In this section, the biaxial strain in the (0001) plane was sought at which the density of AlCo (R-3m) reached 5.70 g/cm³ to within 0.02 g/cm³. The runs were made with MACE-MPA-0 in MACE. Only the settings -2, -1, 0, +1 and +2 % were open to calculation.

The value obtained in the first run, at 0 %, was 5.85 g/cm³. The current result was too high. As stretching a crystal usually lowers its density, the setting was moved to +1 %, where the value came out at 5.77 g/cm³. The last two runs, joined by a straight line, pointed to about +1.9 %. The next run was therefore made at +2 %, the nearest setting available, and gave 5.69 g/cm³. The result was therefore close enough to the target of 5.70 g/cm³, and no further runs were made.

For reference, every run of this search is collected below in chronological order.

\begin{tabular}{lr}
\hline
strain (\%) & density (g/cm³) \\
\hline
0 & 5.85 \\
1 & 5.77 \\
2 & 5.69 \\
\hline
\end{tabular}